The density of states near the Fermi level of HfN (rock salt) is calculated at several values of share of N replaced by C with PBE in the unnamed code, until it reaches 0.151 states/eV per atom to within 0.009 states/eV per atom. Results can only be obtained for 0, 25, 50, 75 and 100 %.

The first run, at 50 %, gives 0.226 states/eV per atom.

Too high, but with only one point the direction is unclear. A second run at 100 % gives 0.146 states/eV per atom.

That is close enough to the target of 0.151 states/eV per atom, and the search stops after two runs.

An interpolation between the runs puts the point of exactly 0.151 states/eV per atom at roughly 96.9 %.